Tuning the change in volume per atom of SnO2 (Pa-3) by pressure

At what pressure does the change in volume per atom of SnO2 (Pa-3) reach −3.455 %, within 0.100 %? To be settled by MACE-MPA-0 calculations in MACE. We are restricted to 2, 4, 6 and 8 GPa. Any other setting cannot be run.

Began at 4 GPa and got −1.846 %.

The value is too high, but a single run gives no direction. Tried 2 GPa next and got −0.956 %.

The last two runs, joined by a straight line, meet the target at roughly 7.6 GPa. Using 8 GPa, the nearest available, gives −3.468 %.

This is close enough to −3.455 %, so the search ends here, after three runs.